At which pressure does the lattice parameter b of SnTeO4 (Cmmm) reach 6.94 Å, to within 0.01 Å? Calculations with PBE+D3(BJ) in CP2K 2026.2 can answer that. Not every setting is open to calculation. Runs can be carried out at 0, 5, 10 and 15 GPa only.

At 0 GPa, the starting point, the result is 7.04 Å.

It is well established that pressure usually shortens the lattice parameters. Given that the current value is too high, 10 GPa is the natural next choice, and it yields 6.87 Å.

By a linear estimate from the last two runs, the target lies near 5.9 GPa. The run at 5 GPa, the nearest setting available, gives 6.95 Å.

Close enough: the search is complete.